# Pressure required for a target lattice parameter a in Y2TaN3O (Immm)

The question is which pressure brings the lattice parameter a of Y2TaN3O (Immm) to 3.8148 Å, with a tolerance of 0.0040 Å. It is answered with PBEsol calculations in the unnamed code. No runs can be made at settings other than 0, 5, 10 and 15 GPa.

A first run at 15 GPa yields 3.7912 Å. The next run uses 5 GPa and gives 3.8410 Å. It was chosen because the value so far is too low and pressure usually shortens the lattice parameters. A straight line through the last two runs reaches the target at about 10.3 GPa. The nearest available setting is 10 GPa, which gives 3.8151 Å. With this result the target of 3.8148 Å is met within the tolerance, after three runs in total.